At which strain along [010] under uniaxial stress does the density of CdSn2O3 (C2/m) reach 6.23 g/cm³, within 0.01 g/cm³? This is answered by calculations with r2SCAN+D3(BJ)-ATM in the unnamed plane-wave code. We can perform runs at -2.4, -1.2, 0, +1.2 and +2.4 %, but at no other settings.

A first calculation at 0 % returns 6.29 g/cm³. The value so far is too high. Since stretching a crystal usually lowers its density, the next run moves to +1.2 %, which gives 6.26 g/cm³. From the last two results a linear estimate of +2.4 % follows. The nearest available setting to this is +2.4 %, which gives 6.22 g/cm³. The result lies close enough to the target of 6.23 g/cm³, and the search stops after three runs.